I looked for the shear strain between [110] and [001] at which the mean nearest-neighbour distance of AlSb (zinc blende) reaches 2.6638 Å, within 0.0006 Å, by calculating it with HSE06 in the unnamed code. Only 0, +0.75, +1.5 and +2.25 % can be used as settings.

I started at 0 %, which gives 2.6713 Å. First run: an extreme setting, and the value is too high. There is nothing further out in that direction, so the search moves the other way. +0.75 % gives 2.6675 Å. Drawing a straight line through the two most recent results puts the target at roughly +1.48 %. The nearest setting I can use is +1.5 %. It gives 2.6637 Å. This is within the tolerance of the target, so I stopped the search here.